This search runs through 12 crystals of two elements one at a time, calculating the isotopically pure lattice thermal conductivity at 300 K with PET-OMAD-S in UPET, until one gives 1169.94 W/(m K) within 10.00 W/(m K). Known values of the transverse speed of sound, from previous calculations, for all candidates:

| candidate | transverse speed of sound (km/s) |
|---|---|
| BaS (rock salt) | 2.3 |
| SiS2 (I-42d) | 2.5 |
| CaF2 (fluorite) | 3.7 |
| Ga2O3 (C2/m) | 3.5 |
| Si9C (I-4) | 5.1 |
| Si7Sn (Amm2) | 3.7 |
| BN (wurtzite) | 10.1 |
| Li2S (antifluorite) | 4.3 |
| BeO (wurtzite) | 6.9 |
| Si9Sn (Imm2) | 3.8 |
| SrF2 (fluorite) | 2.8 |
| InP (P4_2/mnm) | 2.2 |

Among crystals of two elements, a higher transverse speed of sound has mostly gone with a higher isotopically pure lattice thermal conductivity at 300 K in earlier results. The search uses this as a guide.

1. The calculation for SiS2 comes first and yields 8.80 W/(m K).
2. Since the value is below the target, the search moves to a higher transverse speed of sound. BN, at 10.1 km/s, yields 1176.56 W/(m K).

This matches 1169.94 W/(m K) within the tolerance. The search ends here.